Screening crystals of space group P-43m for a chosen bulk modulus

The target is a bulk modulus of 118.6 GPa, within 3.0 GPa, among 11 crystals of space group P-43m. Each candidate is calculated separately with PBE in the unnamed plane-wave code. The volume per atom of the candidates, taken from earlier calculations, is listed below.

<table>
<tr><th>candidate</th><th>volume per atom (Å³)</th></tr>
<tr><td>Al3BP4</td><td>18.37</td></tr>
<tr><td>Al7GaAu4</td><td>18.64</td></tr>
<tr><td>Ca4Mg3Ge4Pb</td><td>27.26</td></tr>
<tr><td>Mg3ZnSe4</td><td>26.08</td></tr>
<tr><td>Y3ZnTlP4</td><td>30.34</td></tr>
<tr><td>Zr4NiPd3Sn4</td><td>21.18</td></tr>
<tr><td>Lu3ScAu4Sn4</td><td>24.22</td></tr>
<tr><td>Si3As4</td><td>22.08</td></tr>
<tr><td>Al3BAs4</td><td>20.90</td></tr>
<tr><td>Ge5C3</td><td>14.80</td></tr>
<tr><td>Al3BN4</td><td>9.39</td></tr>
</table>

Earlier results for crystals of space group P-43m show that those with a larger volume per atom mostly have lower values of bulk modulus. This guides the choice.

1. For Y3ZnTlP4, the first candidate, the bulk modulus is 39.8 GPa.
2. Too low. Moving to a smaller volume per atom, the next candidate is Zr4NiPd3Sn4 (21.18 Å³), which yields 119.1 GPa.

The search therefore ends here with the crystal sought.